Task: among 10 point defects in crystals that contain germanium, find one whose defect formation energy is 3.128 eV, within 0.200 eV. Candidates are computed one after another. We use LDA in CP2K 2026.2. The table gives the outward shift of the neighbours for each candidate. These values come from earlier calculations.

| candidate | crystal structure | defect | mean outward shift of neighbours (Å) |
|---|---|---|---|
| Ge | diamond | Ge vacancy, cell of 31 atoms | -0.3 |
| Si2Ge3Sn | I-4m2 | Sn-on-Ge antisite (next to 2 Si and 2 Sn), +1% biaxial strain in the (001) plane, cell of 54 atoms | 0.1 |
| Si5Ge3SnC3 | Cm | Si vacancy (site 1 of 5), cell of 23 atoms | 0.2 |
| Ge3Sn | P3m1 | Sn-on-Ge antisite (site 5 of 6), cell of 32 atoms | 0.1 |
| Ge2SiN4 | spinel | Si-on-Ge antisite, cell of 28 atoms | -0.1 |
| SiGe2SnO8 | P2 | Si-on-Ge antisite (site 1 of 2), cell of 24 atoms | -0.1 |
| Si2Ge | C2/m | Ge vacancy, −3% biaxial strain in the (001) plane, cell of 35 atoms | -0.3 |
| Si5Ge3 | P3m1 | Si vacancy (site 5 of 5), cell of 31 atoms | -0.6 |
| Si2GeSnC2 | Cm | Ge vacancy, cell of 35 atoms | -0.2 |
| Si11Ge3 | R3m | Si vacancy (site 5 of 11), cell of 41 atoms | -0.5 |

For point defects in crystals that contain germanium, outward shifts of the neighbours and defect formation energies mostly move in opposite directions in earlier results. So a larger outward shift of the neighbours points to a lower defect formation energy. The choice follows this rule.

The Ge vacancy in Ge is calculated first. Its defect formation energy is 2.698 eV.

The value falls short of the target. We pick a smaller outward shift of the neighbours. The Si vacancy in Si11Ge3 has -0.5 Å and yields 3.251 eV.

That is the crystal we wanted. The search took two runs.